Goal: among 11 crystals that contain indium, a crystal with a bulk modulus of 30.1 GPa (within 6.0 GPa). Each candidate was run singly with PBE in the unnamed plane-wave code. Values of formation energy from earlier calculations, one per candidate:

```
candidate             formation energy (eV/atom)
GaIn4Bi5 (I-4m2)                            0.02
ScZn4InO7 (P6_3/mmc)                       −1.81
In4CuAg (I422)                              0.00
AlInO3 (R-3c)                              −2.16
GaIn2As2P (P3m1)                           −0.25
In2CdSe4 (I-4)                             −0.58
Sc4Al3InN8 (C2/m)                          −1.26
La4InGe4Sn (P4/m)                          −0.79
Y2AlGa2InN6 (P1)                           −0.81
InP (zinc blende)                          −0.24
Al3GaIn2Sb6 (P3m1)                         −0.13
```

Guide for the choice: in earlier results for crystals that contain indium, those with a higher formation energy mostly had a lower bulk modulus. The search began with Y2AlGa2InN6. Result: 141.6 GPa. Too high, so a crystal with a higher formation energy was taken next: GaIn4Bi5 (formation energy 0.02 eV/atom). It gave 31.1 GPa. That matched the target of 30.1 GPa within the tolerance, and the search among crystals stopped here.